**Target elastic constant C12 among crystals that contain yttrium**

Goal: an elastic constant C12 of 66.31 GPa ± 4.00 GPa among 11 crystals that contain yttrium. Candidates are calculated one by one (MACE-MPA-0, MACE). Known formation energies of the candidates, from earlier calculations:

\begin{tabular}{lrr}
\hline
candidate & structure & formation energy (eV/atom) \\
\hline
YAlGaInO6 & R3 & -2.59 \\
CaY2Se4 & spinel & -1.89 \\
NaYBi & I4/mmm & -0.56 \\
YAlAsN & P3m1 & -1.11 \\
YAlO3 & R3 & -3.24 \\
YGaN2 & P4/mmm & -0.68 \\
Y4CdAgHg2 & R-3m & -0.43 \\
YSc2InN4 & I-4m2 & -1.31 \\
LaYAl2O6 & R3 & -3.22 \\
YCd4SbS2O2 & P4/mmm & -0.85 \\
Y2CuO4 & I4/mmm & -2.81 \\
\hline
\end{tabular}

The choice is guided by earlier results for crystals that contain yttrium: a higher formation energy mostly means a lower elastic constant C12.

1. YAlGaInO6 comes first and yields 140.92 GPa.
2. To come down, the search turns to a higher formation energy: YGaN2 (formation energy -0.68 eV/atom) yields 66.60 GPa.

This matches 66.31 GPa within the tolerance, so this crystal is the one looked for.